## The volume per atom of crystals of space group Fm-3m and the search for a target value

Which of 11 crystals of space group Fm-3m has a volume per atom of 106.655 Å³, within 1.000 Å³? To answer this, candidates are calculated one after another with CHGNet 0.3.0 in the chgnet package.

Below, the table lists the mean atomic mass of each candidate, which is already known.

```
candidate  mean atomic mass (u)
Sr2CaMoO6                 40.73
Cs2KInF6                  53.37
Ba2YBiO6                  66.85
Cs2LiInF6                 50.16
Cs3Rb                    121.05
BaSrZr2O6                 50.34
Rb2PtCl6                  64.30
Cs2NaInF6                 51.76
Cs2KScI6                 111.13
Sr2MgTeO6                 42.31
Cs2RbInF6                 58.01
```

Among crystals of space group Fm-3m, a higher mean atomic mass has mostly come with a larger volume per atom in earlier results. The search used this to decide which candidate to try.

Ba2YBiO6 is calculated first, with a result of 16.602 Å³.

The value lies below the target. The next candidate, Cs3Rb, has a higher mean atomic mass of 121.05 u and gives 105.994 Å³.

This crystal is therefore the one the search was looking for.